Matching a required maximum gap near the Fermi level within gallium-doped crystals

Sought: one of 9 gallium-doped crystals with a maximum gap near the Fermi level of 0.315 eV, within 0.040 eV. Candidates are calculated one at a time with PBE in GPAW.

The table gives the distance to the site's neighbours of every candidate from earlier calculations.

```json
[
  {"candidate": "Zn6SeS5", "crystal structure": "P3m1", "defect": "Ga-doped, cell of 36 atoms", "mean distance to neighbours (Å)": 2.505},
  {"candidate": "GeSiC2", "crystal structure": "P-4m2", "defect": "Ga-doped, cell of 32 atoms", "mean distance to neighbours (Å)": 2.047},
  {"candidate": "SiGeS4", "crystal structure": "I-4", "defect": "Ga-doped, cell of 30 atoms", "mean distance to neighbours (Å)": 2.315},
  {"candidate": "Si4SnC5", "crystal structure": "P3m1", "defect": "Ga-doped, cell of 40 atoms", "mean distance to neighbours (Å)": 2.026},
  {"candidate": "Si", "crystal structure": "diamond", "defect": "Ga-doped, cell of 54 atoms", "mean distance to neighbours (Å)": 2.414},
  {"candidate": "ZnCdSeS", "crystal structure": "R3m", "defect": "Ga-doped, cell of 28 atoms", "mean distance to neighbours (Å)": 2.554},
  {"candidate": "AlCuS2", "crystal structure": "I-42d", "defect": "Ga-doped, cell of 32 atoms", "mean distance to neighbours (Å)": 2.330},
  {"candidate": "Zn6Te5S", "crystal structure": "Cm", "defect": "Ga-doped, cell of 36 atoms", "mean distance to neighbours (Å)": 2.775},
  {"candidate": "GeSn2Te2Se", "crystal structure": "P3m1", "defect": "Ga-doped, cell of 24 atoms", "mean distance to neighbours (Å)": 3.134}
]
```

For gallium-doped crystals, earlier results link a larger distance to the site's neighbours to a smaller maximum gap near the Fermi level in most cases. The choice follows this rule.

1. For Ga-doped ZnCdSeS, the first candidate, the maximum gap near the Fermi level is 0.653 eV.
2. The value lies above the target, so Ga-doped Zn6Te5S is chosen for its larger distance to the site's neighbours, 2.775 Å. It yields 0.446 eV.
3. Too high. Next is a crystal with a larger distance to the site's neighbours: Ga-doped GeSn2Te2Se, at 3.134 Å. It gives 0.294 eV.

This is within the tolerance, and the search stops at this crystal after three runs.